At which biaxial strain in the (010) plane does the strain normal to the plane of Cd5Hg3Te8 (Pm) reach -1.6 %, within 0.3 %? We answer this with PET-OMAD-S calculations in UPET. Runs can be performed at -3, -1.5, +1.5 and +3 %, but not at any intermediate setting.

Starting at -1.5 %, we obtain 1.7 %. The result so far is too high. Since a crystal that is stretched in a plane usually gets thinner across it, we move to +1.5 %, which gives -1.6 %. This lies within the tolerance, which completes the search.